## TaNbCN (P3m1): choosing the pressure to reach a target mean nearest-neighbour distance

This section describes a search: at which pressure does the mean nearest-neighbour distance of TaNbCN (P3m1) come to 2.193 Å, within 0.001 Å? The calculations were done with PBEsol, using VASP. Only the settings 0, 2.5, 5 and 7.5 GPa can be computed, and the search is restricted to these values.

At 5 GPa, the first calculation gives 2.188 Å.

The result so far is too low, and pressure usually brings the atoms closer together. On that basis the search continues with 2.5 GPa, which returns 2.193 Å. This meets the target of 2.193 Å within the tolerance, so no further runs are needed.